Goal: find which of 13 crystals that contain copper has a mean nearest-neighbour distance of 2.580 Å, within 0.030 Å. We calculate the mean nearest-neighbour distance one candidate at a time with PBEsol in VASP 6.6.1. We already have the mean atomic mass of each candidate, listed here:

| candidate | mean atomic mass (u) |
|---|---|
| AlCu3 (Pmm2) | 54.41 |
| NaLi2CuO2 (I4mm) | 22.07 |
| AlCoCu2 (P3m1) | 53.25 |
| FeCoCu (P3m1) | 59.44 |
| Mg4Cu4Sn3Sb (P-43m) | 69.11 |
| LiAlCu2 (Heusler) | 40.25 |
| MgCu3O4 (P3m1) | 34.87 |
| Hf2CoCuSn2 (P3m1) | 119.48 |
| Al7GaCu4 (R3m) | 42.73 |
| MgCu2GeTe4 (I-4) | 91.80 |
| Mn4FeCuS8 (F-43m) | 42.54 |
| Ba2LaTlCu2O7 (Pmm2) | 65.93 |
| In2CuAg5 (Pmm2) | 104.07 |

Earlier results for crystals that contain copper show that those with a higher mean atomic mass mostly have a larger mean nearest-neighbour distance. This guides the choice of candidates.

Al7GaCu4 goes first, with a mean nearest-neighbour distance of 2.478 Å. Since the value is too low, we try AlCoCu2, which has a higher mean atomic mass (53.25 u). Result: 2.471 Å. This does not fit the rule of thumb: AlCoCu2 lands further from the target. Other things besides the mean atomic mass matter, so we keep searching. Since the value is too low, we try Ba2LaTlCu2O7, which has a higher mean atomic mass (65.93 u). Result: 2.164 Å. The value for Ba2LaTlCu2O7 drifts away from the target. The mean atomic mass guides the search only in part, and we proceed. We need a higher value and turn to In2CuAg5, with a higher mean atomic mass of 104.07 u. It returns 2.845 Å. A straight line through the last two results puts the target at a mean atomic mass of about 89.23 u. Of the candidates left, MgCu2GeTe4 comes nearest (91.80 u) and gives 2.583 Å. This crystal fits 2.580 Å, so the search closes after five runs.